Aim: find the biaxial strain in the (001) plane at which In3Cu2Ag5 (Pm) has a strain normal to the plane of 1.988 %, within 0.400 %. Method: MACE-MPA-0, run in MACE. Runs are possible only at -3, -1.5, +1.5 and +3 %.

First run at -3 %: the result is 4.390 %. +1.5 % is tried next because the value so far is too high and a crystal that is stretched in a plane usually gets thinner across it. The result is -1.573 %. On a linear estimate the target lies at about -1.2 %. The nearest setting that can be used is -1.5 %. It gives 1.879 %. This is close enough, and the search ends.